# Locating a crystal with a given surface energy among films that contain sulfur

The task is to find, among 13 films that contain sulfur, a crystal whose surface energy is 0.529 J/m² to within 0.020 J/m². Candidates are computed one by one with CHGNet 0.3.0 in the chgnet package. For reference, the table below lists the mean nearest-neighbour distance of every candidate, taken from earlier calculations.

\begin{tabular}{lrrr}
\hline
candidate & crystal structure & film & mean nearest-neighbour distance (Å) \\
\hline
CdHgTeS(11-20) & P3m1 & 4.4 Å & 2.563 \\
Zn2SeS(11-20) & R3m & 3.9 Å & 2.311 \\
LiScS2(11-20) & P-6m2 & 4.3 Å & 2.469 \\
GaMo4S8(001) & F-43m & 4.9 Å & 2.322 \\
Mg6Te2SeS3(10-10) & P31m & 19.2 Å & 2.509 \\
PbS(110) & rock salt & 8.5 Å & 2.784 \\
Zn3SeS2(010) & Imm2 & 5.8 Å & 2.323 \\
CeAsS(100) & P4/nmm & 3.9 Å & 2.677 \\
ScS(110) & rock salt & 7.3 Å & 2.541 \\
Cd2Hg2SeS3(11-20) & P3m1 & 4.3 Å & 2.494 \\
NaBiS2(11-20) & R-3m & 6.1 Å & 2.764 \\
Pd4S(100) & P-42\_1c & 5.2 Å & 2.306 \\
LaSO(110) & Cmce & 10.7 Å & 2.225 \\
\hline
\end{tabular}

For films that contain sulfur, previous results suggest that the surface energy is mostly lower where the mean nearest-neighbour distance is larger. The choice is guided by this. We calculate Cd2Hg2SeS3(11-20) first and obtain 0.100 J/m². Too low. The next candidate, LaSO(110), has a smaller mean nearest-neighbour distance (2.225 Å) and gives 0.527 J/m². This result is within the tolerance of the target value, so the search stops, having needed two runs.